## Setting the transverse strain of Ge2Sb2Te5 (P-3m1) by means of the strain along [11-20] under uniaxial stress

To find the strain along [11-20] under uniaxial stress that gives Ge2Sb2Te5 (P-3m1) a transverse strain of 0.56 % within 0.05 %, I ran a series of rVV10 calculations with the unnamed plane-wave code. Only a fixed set of settings could be run, namely -1.5, -0.75, +0.75 and +1.5 %.

The starting point was +0.75 %, where the value came out as -0.26 %. It is known that a crystal that is stretched in one direction usually shrinks across it. Because the current value was too low, this pointed to -1.5 % as the next setting, and the run there gave 0.53 %. The result meets the target of 0.56 % within the tolerance, which ended the search after two runs.